For AgW (CsCl type), the pressure was sought at which the change in volume per atom equals -4.077 % to within 0.200 %, using VASP with PBEsol. Only the settings 3, 6, 9 and 12 GPa can be used for the runs.

The first run, at 12 GPa, gave -4.633 %. The first run was made at the extreme end of the available settings, and its result was too low. Only settings on one side therefore remain, and 6 GPa was taken next. It gave -2.474 %. With the target between the values at 6 GPa and 12 GPa, an intermediate setting of 9 GPa was chosen. This yielded -3.588 %. Between 9 GPa and 12 GPa, two adjacent settings, the target of -4.077 % is crossed, but neither result is close enough to it. The nearest value is -3.588 %, for 9 GPa. By linear interpolation, the target would be reached at about 10.4 GPa.

All runs described above are listed in the following table in the order in which they were carried out.

| pressure (GPa) | change in volume (%) |
|---|---|
| 12 | -4.633 |
| 6 | -2.474 |
| 9 | -3.588 |